Aim of this series: the strain along the line at right angles to a shortest lattice vector under uniaxial stress giving WMoO6 (single layer) a film height of 6.400 Å within 0.004 Å, found from runs with PBE in VASP 6.6.1. We could run the calculations at -2, -1, 0, +1 and +2 %, and at no other settings.

A first calculation at 0 % gave 6.439 Å. Too high. With only one point the direction was not known, so a second run followed at +1 %, giving 6.420 Å. Fitting a straight line to the last two runs gave about +2.1 %. The closest setting on hand, +2 %, was run next and gave 6.400 Å. This result was close enough to the target of 6.400 Å, within the tolerance, and the search was finished.

All runs described above are listed below in the order they were made.

```
strain (%),height (Å)
0,6.439
1,6.420
2,6.400
```